This memo reports a search for the biaxial strain in the (10-10) plane at which ZnHgS2 (P3m1) has a mean nearest-neighbour distance of 2.3939 Å, to within 0.0007 Å. All runs use PBE+D3(BJ) in SIESTA. Only the following settings can be checked: -1, -0.5, 0, +0.5 and +1 %.

First, at 0 %: 2.4019 Å. The value so far is too high. Since stretching a crystal usually moves its atoms apart, the next run moves to -0.5 %, which gives 2.3976 Å.

The next setting comes from a straight line through the last two runs, which hits the target at roughly -0.93 %. Nearest available is -1 %, with 2.3941 Å. The result meets the target (2.3939 Å) within tolerance. Search complete.